Target: a volume per atom of 23.557 Å³ for GeSn (Pmma), tolerance 0.400 Å³. Variable: share of Sn replaced by Si. Calculations: SevenNet-l3i5 in SevenNet. Only the settings 0, 25, 50, 75 and 100 % can be run.

Run 1 at 25 %: 27.164 Å³. Since the result exceeds the target and a single point gives no direction, a probe at 50 % follows. It returns 25.433 Å³. From a straight line through the two latest results, the target falls at roughly 77 %. The closest available setting is 75 %. It yields 23.610 Å³. The result meets the target of 23.557 Å³ within tolerance. The search ends after three runs.